Here we have 12 crystals of space group Cm that contain nitrogen. We want one whose density is 5.6 g/cm³, give or take 0.1 g/cm³. The runs use PET-OMAD-S+D3(BJ) in UPET 0.3.1, one candidate at a time.

For each candidate we already know the mean atomic mass:

| candidate | mean atomic mass (u) |
|---|---|
| Al2GaInN4 | 37 |
| Sc2Al3Ga2N7 | 29 |
| Y2ScGaN4 | 44 |
| Sc2AlGaB2N6 | 24 |
| AlInBN3 | 32 |
| Al3GaB2N6 | 21 |
| Al4GaInN6 | 31 |
| GaInBN3 | 40 |
| Sc3AlInN5 | 35 |
| AlIn3N4 | 53 |
| Y2ScInN4 | 49 |
| InAlN2 | 42 |

For crystals of space group Cm that contain nitrogen, earlier results link mean atomic mass and density. Where the mean atomic mass is higher, the density is mostly higher too. This helps us pick candidates.

We begin with Sc2AlGaB2N6 and obtain 4.1 g/cm³. The value is below the target. Next comes InAlN2, whose mean atomic mass is higher at 42 u. The result is 5.6 g/cm³. This is the crystal we want. It took two runs to find it.